At which biaxial strain in the (0001) plane does the strain normal to the plane of LuYSe2F2 (R-3m) hit -0.349 %, within 0.070 %? We find out by running PBE calculations in the unnamed code. For this study, runs are limited to -1.6, -0.8, +0.8 and +1.6 %, with nothing in between.

We start at -0.8 % and get 0.371 %. So far the result is too high. We know that a crystal that is stretched in a plane usually gets thinner across it, so that points to +1.6 % as the next setting. It gives -0.740 %. The straight line through the two most recent runs hits the target around +0.76 %. At +0.8 %, the nearest available setting, we get -0.368 %. Good enough: it is inside the tolerance band around -0.349 %, so no further runs are needed.

The table below lists every run from this memo in the order it was carried out.

```
strain (%)	normal strain (%)
-0.8	0.371
1.6	-0.740
0.8	-0.368
```